Among 13 films that contain oxygen, one with an electron affinity of 3.85 eV to within 0.20 eV is sought. Each candidate in turn is calculated with SCAN in VASP. The geometries come from an earlier relaxation with PBE. Previous calculations provide the band gap for all candidates.

```json
[
  {"candidate": "MgO(001)", "crystal structure": "rock salt", "film": "17.0 Å", "band gap (eV)": 4.2},
  {"candidate": "PbCO3(010)", "crystal structure": "Pnma", "film": "10.5 Å", "band gap (eV)": 3.8},
  {"candidate": "LaLuO3(11-20)", "crystal structure": "P3m1", "film": "7.5 Å", "band gap (eV)": 3.3},
  {"candidate": "HfO2(100)", "crystal structure": "P4_2/nmc", "film": "9.0 Å", "band gap (eV)": 3.5},
  {"candidate": "SiGeO4(001)", "crystal structure": "P2_1/c", "film": "4.7 Å", "band gap (eV)": 1.9},
  {"candidate": "CaWO4(001)", "crystal structure": "I4_1/a", "film": "5.8 Å", "band gap (eV)": 4.6},
  {"candidate": "LuGa3O6(0001)", "crystal structure": "–", "film": "9 Å, Lu at the surface", "band gap (eV)": 2.1},
  {"candidate": "Si5Se2O8(001)", "crystal structure": "–", "film": "9 Å, Se at the surface", "band gap (eV)": 2.8},
  {"candidate": "Si4SeO7(010)", "crystal structure": "–", "film": "9 Å, Se at the surface", "band gap (eV)": 1.0},
  {"candidate": "Ga2O3(0001)", "crystal structure": "–", "film": "9 Å, Ga at the surface", "band gap (eV)": 3.2},
  {"candidate": "Ga2Ge2O7(001)", "crystal structure": "C2/c", "film": "13.9 Å", "band gap (eV)": 3.1},
  {"candidate": "Ti2Ge3O10(001)", "crystal structure": "–", "film": "7 Å, Ti at the surface", "band gap (eV)": 1.9},
  {"candidate": "SiO2(110)", "crystal structure": "C222_1", "film": "13.2 Å", "band gap (eV)": 2.0}
]
```

Previous results for films that contain oxygen show band gap and electron affinity mostly moving in opposite directions, those with a larger band gap having a smaller electron affinity. This guides the selection.

The first candidate is SiO2(110), whose electron affinity comes out as 4.82 eV.

This is too high, so a crystal with a larger band gap comes next: Si5Se2O8(001), with a band gap of 2.8 eV. It gives 3.97 eV.

The result agrees with 3.85 eV within the tolerance, which identifies this crystal as the one sought.